Selection of films with (110) faces by ionisation energy

Calculations with LDA in GPAW 26.7.0 are made, one candidate after another, to find which of 11 films with (110) faces reaches an ionisation energy of 5.342 eV within 0.050 eV. All structures used here were first relaxed with PBEsol. Previous calculations have established the band gap of all candidates. The values are collected in the table that follows.

```
candidate          crystal structure                     film  band gap (eV)
Hg2SeS(110)                   Pmc2_1                    7.4 Å          0.582
AlP(110)                 zinc blende                    9.7 Å          0.937
SnSe(110)                  rock salt                   12.6 Å          0.322
Cd2SeS(110)                   P4/mmm                    5.5 Å          0.505
TlI(110)                           –  15 Å, Tl at the surface          1.458
ZnBeO2(110)                    I-42d                    6.0 Å          2.711
MgWO4(110)                  I4_1/amd                    4.8 Å          3.408
AlSb(110)                zinc blende                    4.4 Å          1.358
Hf3Sn3Se2S10(110)                  –   8 Å, Se at the surface          0.663
GaN(110)                 zinc blende                   11.1 Å          1.665
InP(110)                 zinc blende                   12.5 Å          1.039
```

Within films with (110) faces, earlier calculations show that a higher ionisation energy mostly accompanies a larger band gap. Candidates are chosen with this in mind. The search begins with ZnBeO2(110). Its ionisation energy is calculated to be 6.655 eV. Since the value is too high, InP(110) is calculated next, its band gap (1.039 eV) being smaller. The result is 5.302 eV. This crystal therefore meets the requirement, and the search ends.